# Finding the pressure that gives PbTiO3 (cubic perovskite) a desired volume per atom

The question here is at which pressure the volume per atom of PbTiO3 (cubic perovskite) reaches 12.326 Å³, within 0.040 Å³. Calculations with PW91 in SIESTA are used to answer it. Calculations are available only at the following settings: 0, 3, 6 and 12 GPa.

The first run, at 0 GPa, gives 12.519 Å³. The value so far is too high. Since pressure lowers the volume per atom, the next setting to try is 6 GPa, which gives 12.138 Å³. Drawing a straight line through the two most recent results, the target lies at roughly 3.0 GPa. At the nearest setting, 3 GPa, the result is 12.316 Å³. This is close enough to 12.326 Å³ to end the search, which took three runs in total.